At which pressure does the shortest interatomic distance of Mo2N (I4_1/amd) come to 2.017 Å, within 0.006 Å? The question was answered with r2SCAN calculations carried out in the unnamed code. Runs are available at -2, -1, 0, 3, 7, 15, 30, 50, 75 and 100 GPa and at no other settings, which means the setting in question can only be one of these.

A first calculation at 0 GPa yields 2.089 Å. It is known that pressure usually brings the atoms closer together. With the current value too high, this pointed the search toward 7 GPa, and the run there gave 2.077 Å. From a straight line through the last two runs, the target should be reached at about 42.0 GPa. The next run is therefore made at 50 GPa, the nearest setting available, and gives 2.020 Å. The result is within the tolerance of the target, which concludes the search.